Which of 12 crystals that contain tellurium has a Debye temperature of 284.26 K, within 9.00 K? The Debye temperature is calculated with MACE-MPA-0 in MACE 0.3.16, one candidate at a time. The table lists the volume per atom of each candidate from earlier calculations.

| candidate | structure | volume per atom (Å³) |
|---|---|---|
| MoTe3O12 | Im-3m | 13.95 |
| Ba2HfTe4 | I4/mmm | 38.59 |
| MgTeO4 | Cmcm | 13.76 |
| Cd5TeSe2S2 | I-4m2 | 29.75 |
| K2Pd3Te4 | Fddd | 30.57 |
| Co2Te3 | R-3 | 20.95 |
| Bi4TeSeO4 | Cmmm | 19.85 |
| Zn5TeSe2S2 | Imm2 | 23.37 |
| Zr6TiTe2 | P-62m | 21.88 |
| Zn3CdTe2SeS | Pmm2 | 27.33 |
| CrCoTeSe | P3m1 | 18.26 |
| Fe4Sb2TeSe | P-6m2 | 17.11 |

For crystals that contain tellurium, earlier results link a larger volume per atom to lower values of Debye temperature in most cases, which guides the choice of candidate. The search starts with MoTe3O12: 605.88 K. This is above the target. A candidate with a larger volume per atom should help, and K2Pd3Te4 has one, at 30.57 Å³. Its result is 95.71 K. Linear estimate from the last two results: a volume per atom of about 24.43 Å³. Next is Zn5TeSe2S2, nearest at 23.37 Å³, giving 263.10 K. By a straight line through the last two points, the target lies at a volume per atom near 22.46 Å³. The closest candidate left, Zr6TiTe2 at 21.88 Å³, yields 284.58 K. That meets the target of 284.26 K, and the search stops after four runs.